Which of 13 crystals of space group I-42m has a formation energy of -3.07 eV/atom, within 0.10 eV/atom? I worked through them one at a time with PBEsol calculations in VASP 6.6.1. From earlier calculations I already had the mean nearest-neighbour distance of each candidate:

| candidate | mean nearest-neighbour distance (Å) |
|---|---|
| RbAg2PS4 | 2.32 |
| Zn2GaCuTe4 | 2.58 |
| CsAg2SbTe4 | 2.88 |
| CsAg2PS4 | 2.34 |
| ScAgSn2O6 | 2.11 |
| KAg2PS4 | 2.31 |
| HfTi3O8 | 1.90 |
| MnAg2GeTe4 | 2.80 |
| AlIn3Se4 | 2.65 |
| ZrHf3Se8 | 2.62 |
| KYTi2O6 | 2.06 |
| Zr3GeO8 | 1.95 |
| NaAg2PS4 | 2.26 |

In earlier results for crystals of space group I-42m, the ones with a larger mean nearest-neighbour distance mostly had a higher formation energy, which is what I used here. The first run, on NaAg2PS4, gives -0.44 eV/atom. This is too high, so a crystal with a smaller mean nearest-neighbour distance is next: HfTi3O8, with 1.90 Å. It gives -3.21 eV/atom. A straight line through the last two results puts the target at a mean nearest-neighbour distance of about 1.92 Å. Of the candidates left, Zr3GeO8 comes nearest with 1.95 Å, and it gives -3.13 eV/atom. So this crystal is the answer, after three runs.